The aim is to find, among 16 crystals of three elements, one with a volume per atom of 19.23 Å³, within a tolerance of 0.60 Å³. The calculations use PBE in VASP and are done one candidate at a time.

The mean atomic mass of each candidate is already known and is listed below.

| candidate | mean atomic mass (u) |
|---|---|
| YAl3N4 (Cm) | 28.23 |
| Pb2TeS (Pm) | 143.51 |
| LaIn6Ni3 (Pmmn) | 100.39 |
| DyCd2Fe4 (I4/mcm) | 87.24 |
| PrFe4Sb12 (Im-3) | 107.38 |
| LaAl8Fe4 (I4/mmm) | 44.47 |
| GaInO3 (cubic perovskite) | 46.51 |
| ZrSi3N4 (R-3m) | 28.94 |
| Al4BiAs3 (P-4m2) | 67.71 |
| YCo9Si4 (I4/mcm) | 52.26 |
| Nd4Co3Ge8 (Pmm2) | 88.99 |
| Ni2PdPt (R-3m) | 104.72 |
| Mg4CdO5 (Cm) | 28.96 |
| ErIn6Co4 (I-42m) | 99.26 |
| Ag2AuSn (P3m1) | 132.85 |
| TbAl3Ni (Pnma) | 59.71 |

We rely on a trend seen in earlier results for crystals of three elements. Those with a higher mean atomic mass mostly have a larger volume per atom.

1. The first candidate is PrFe4Sb12, whose volume per atom comes out at 22.79 Å³.
2. Since the result exceeds the target, the next choice is DyCd2Fe4, whose mean atomic mass of 87.24 u is lower. It yields 17.61 Å³.
3. A linear estimate from the last two results points to a mean atomic mass of about 93.54 u. The closest candidate left is Nd4Co3Ge8, at 88.99 u. It gives 19.70 Å³.

The search therefore ends with this crystal.